The task was to find the strain along [1-100] under uniaxial stress that brought the transverse strain of GeO2 (P3_121) to 0.175 %, within 0.040 %. Calculations were done with r2SCAN in the unnamed code. Only the settings -1.6, -0.8, +0.8 and +1.6 % were accessible to the calculations.

Starting at -1.6 %, we obtained 0.365 %. +0.8 % came next and gave -0.194 %. It was chosen because the value had been too high and a crystal that is stretched in one direction usually shrinks across it. A straight line through the last two runs reached the target at about -0.78 %. The nearest available setting was -0.8 %, which gave 0.185 %. It was within the tolerance, so the search stopped there.